# Searching films that contain tellurium for a wanted electron affinity

This entry records a search among 12 films that contain tellurium for an electron affinity of 2.12 eV, within 0.09 eV. I run LDA in Quantum ESPRESSO for one candidate at a time. From earlier calculations I already have the band gap for every candidate, listed below.

```
candidate         crystal structure    film  band gap (eV)
Cd5Te4S(11-20)                  R3m   4.5 Å            1.9
Sb4Te3S3(010)                  C2/m   8.2 Å            0.8
Na2Te(111)             antifluorite  12.3 Å            2.1
CdTe(110)               zinc blende  11.4 Å            1.2
Zr2TeSO2(100)                  P2_1  11.6 Å            1.0
Zn5TeSe4(11-20)                 R3m   6.0 Å            1.7
ScIn3Te4(100)                 I-42m  12.4 Å            0.4
Y2Ni2SiTe(11-20)                R3m   8.6 Å            0.2
BaCuTeF(100)                 P4/nmm   8.6 Å            1.3
Cd2TeSe(11-20)                 P3m1  11.0 Å            1.2
Cd3Te2Se(11-20)                P3m1   6.7 Å            1.4
Zn3Hg2Te4Se(010)               Imm2   8.7 Å            0.8
```

I rely on a trend seen in earlier results for films that contain tellurium: those with a larger band gap mostly have a smaller electron affinity.

The first run, on Zr2TeSO2(100), gives 4.57 eV. To bring the value down I go to a larger band gap: Na2Te(111) at 2.1 eV gives 2.20 eV. That matches the target of 2.12 eV, so the search ends here after two runs.